Finding the biaxial strain in the (010) plane that gives SnSe (Cmcm) a target density

Runs with rev-vdW-DF2 in VASP 6.6.1 are used to find the biaxial strain in the (010) plane at which the density of SnSe (Cmcm) equals 6.11 g/cm³ within 0.02 g/cm³. Calculations are available only at the following settings: -1.5, -0.75, 0, +0.75 and +1.5 %.

The search begins at +1.5 %, with a result of 5.95 g/cm³. The value so far is too low. Since stretching a crystal usually lowers its density, the next run moves to 0 %, which gives 6.12 g/cm³. With this value inside the tolerance, no further runs are needed. Exactly 6.11 g/cm³ would follow at about +0.088 %, interpolated between the runs.